Matching a wanted maximum zone-centre phonon frequency without LO shift in Sb2TeSe2 (single layer) by changing the biaxial strain in its plane

The question is at which biaxial strain in its plane the maximum zone-centre phonon frequency without LO shift of Sb2TeSe2 (single layer) reaches 174 cm⁻¹, within 1 cm⁻¹. I answer it with PET-OMAD-S calculations in UPET 0.3.1. The available runs cover 0, +1.5, +3 and +4.5 %, with nothing in between.

I start at 0 % and get 199 cm⁻¹. The first run was made at an extreme of the available settings, and the value obtained was too high. Only the settings on one side therefore remain, and +3 % is taken next. It gives 181 cm⁻¹. A straight line through the last two runs reaches the target at about +4.2 %. The nearest setting available is +4.5 %, and it gives 174 cm⁻¹. This lies within the tolerance, so I stop the search.